This entry documents a search for the pressure at which GeO2 (rutile) attains a minimum direct gap of 1.865 eV (tolerance 0.020 eV), using PBEsol in VASP. Results exist for the settings 0, 1.5, 3 and 6 GPa only. Intermediate settings were not computed.

The search begins at 0 GPa, where the result is 1.561 eV. A value that is too low at the outermost setting leaves only one direction open. This was the outcome of the first run, and the search continued with 1.5 GPa, which gave 1.638 eV. From the last two points, a linear estimate puts the target at roughly 5.9 GPa. The nearest setting is 6 GPa, where the result is 1.863 eV. The result is close enough to 1.865 eV, so no further runs are needed. The search took three runs.